### Finding the biaxial strain in the (001) plane that gives TiMoTe4 (P4/mmm) a chosen density of states near the Fermi level

We want to find the biaxial strain in the (001) plane at which TiMoTe4 (P4/mmm) has a density of states near the Fermi level of 1.159 states/eV per atom, give or take 0.005 states/eV per atom. To do so, we run calculations with PBEsol in GPAW. The calculations can only be carried out at a fixed set of settings, namely -1.5, -0.75, 0, +0.75 and +1.5 %.

The first run, at 0 %, gives 1.143 states/eV per atom. Since the result lies below the target and one run says nothing about the trend, a second run follows at +1.5 %. The result is 1.081 states/eV per atom. That step moved the result away from the target. Turning around, we try −1.5 % and get 1.173 states/eV per atom. Following a straight line through the latest two runs leads to roughly −1.04 %. At −0.75 %, the closest setting, the value is 1.158 states/eV per atom. This result is within the tolerance, which brings the search to an end.

Here are the same runs again, set out in a table in the sequence in which they were done.

| strain (%) | DOS within 0.2 eV of the Fermi level (states/eV per atom) |
|---|---|
| 0 | 1.143 |
| 1.5 | 1.081 |
| −1.5 | 1.173 |
| −0.75 | 1.158 |